# The volume per atom of ZnSe (zinc blende) as a function of biaxial strain in the (001) plane

The goal is a volume per atom of 22.313 Å³ for ZnSe (zinc blende), within 0.040 Å³. We vary the biaxial strain in the (001) plane and calculate with PET-OMat-S+D3(BJ) in UPET. Calculations are available only at -2, -1, 0, +1 and +2 %.

The search begins at +2 %, with a result of 23.006 Å³. Because stretching a crystal usually gives it more volume, a result that is too high points to 0 %. That setting gives 22.674 Å³. Drawing a straight line through the last two results points to about −2.2 %. At the nearest setting, −2 %, the result is 22.293 Å³. It matches the target of 22.313 Å³ within the tolerance. No further runs are needed.